For Cs2NbCuSe4 (Fddd), we seek the strain along [001] under uniaxial stress giving a volume per atom of 32.71 Å³, with a tolerance of 0.06 Å³, from PBEsol calculations carried out in VASP 6.6.1. Calculations are available only at 0, +1.5, +3 and +4.5 %.

We begin at 0 %, which gives 32.58 Å³. It is known that stretching a crystal usually gives it more volume. As the result was too low, the search moved to +3 % and obtained 33.15 Å³. The runs at 0 % and +3 % enclose the target. We therefore choose +1.5 %, between them, which gives 32.86 Å³. Between 0 % and +1.5 %, two adjacent settings, the result passes through 32.71 Å³ without either run falling within the tolerance. The search thus ends without a match. The nearest result, 32.58 Å³, belongs to 0 %, and interpolation places the target at about +0.7 %.